Here the question is which crystal among 11 crystals of space group I4/mmm reaches a density of 5.75 g/cm³, within 0.20 g/cm³. We calculate the density candidate by candidate with PBEsol in Quantum ESPRESSO. The mean atomic mass of every candidate is known in advance and is given in the following table.

```json
[
  {"candidate": "Ba3Bi2O6", "mean atomic mass (u)": 84.18},
  {"candidate": "ZrPd2", "mean atomic mass (u)": 101.35},
  {"candidate": "Hf3Nb2O10", "mean atomic mass (u)": 58.75},
  {"candidate": "Al3Ag", "mean atomic mass (u)": 47.20},
  {"candidate": "MgZn2O3", "mean atomic mass (u)": 33.84},
  {"candidate": "ZrGa3", "mean atomic mass (u)": 75.10},
  {"candidate": "BeAu2", "mean atomic mass (u)": 134.32},
  {"candidate": "K2MgF4", "mean atomic mass (u)": 25.50},
  {"candidate": "TiAl4Co6Mo", "mean atomic mass (u)": 50.45},
  {"candidate": "Sn2Pb3O7", "mean atomic mass (u)": 80.92},
  {"candidate": "Fe4CoO5", "mean atomic mass (u)": 36.23}
]
```

Earlier results for crystals of space group I4/mmm show that those with a higher mean atomic mass mostly have a higher density, and we use this to guide the choice of candidates.

We begin the search with Fe4CoO5, obtaining a density of 6.33 g/cm³. The result lies above the target. Following the rule of thumb, we pick a crystal whose mean atomic mass is lower, namely MgZn2O3 (33.84 u), and obtain 5.83 g/cm³. That makes this crystal the one sought, and no further candidates need to be checked.